Calculations with PET-OMat-S in UPET 0.3.1 were used to locate the pressure at which the lattice parameter a of Mn (Fmmm) came to 2.7711 Å, within 0.0080 Å. Only the settings 0, 5, 10, 15 and 20 GPa were available for the calculations.

The starting point was 0 GPa, with a result of 2.8022 Å. The value obtained so far was too high. Since pressure usually shortens the lattice parameters, the search moved to 10 GPa, which gave 2.7089 Å. Drawing a straight line through the last two points gave an estimate of about 3.3 GPa. The nearest available setting was 5 GPa, which gave 2.7691 Å. The result was accordingly accepted as matching the target of 2.7711 Å, and the search was stopped.

The runs described above were made in the order shown below.

```
pressure (GPa)   a (Å)
0               2.8022
10              2.7089
5               2.7691
```